Problem: which of 9 crystals that contain hafnium has a mean nearest-neighbour distance of 2.385 Å, within 0.006 Å? The mean nearest-neighbour distance is calculated with PBE+D3(BJ) in GPAW 26.7.0, one candidate at a time. For each candidate, the mean atomic mass is already available:

| candidate | structure | mean atomic mass (u) |
|---|---|---|
| HfSnS4 | C2/m | 70.9 |
| HfReSe2S2 | P3m1 | 97.8 |
| ZrHf2Se6 | P-31m | 102.4 |
| ZrHfSe3S | Pm | 89.8 |
| ZrHf2Se2S4 | C2/m | 81.6 |
| Hf2TiSe2S4 | P-3m1 | 76.8 |
| Hf3Te2Se4 | P-3m1 | 123.0 |
| ZrHfSeS5 | Pm | 63.6 |
| ZrHfS4 | C2/m | 66.3 |

The choice is guided by earlier results for crystals that contain hafnium: in these, a higher mean atomic mass mostly comes with a larger mean nearest-neighbour distance.

First candidate: ZrHf2Se6, with 2.671 Å. Since the value exceeds the target, we move to a lower mean atomic mass and take ZrHfSeS5, whose mean atomic mass is 63.6 u. The result is 2.385 Å. The result is within the tolerance, so this is the crystal that was looked for.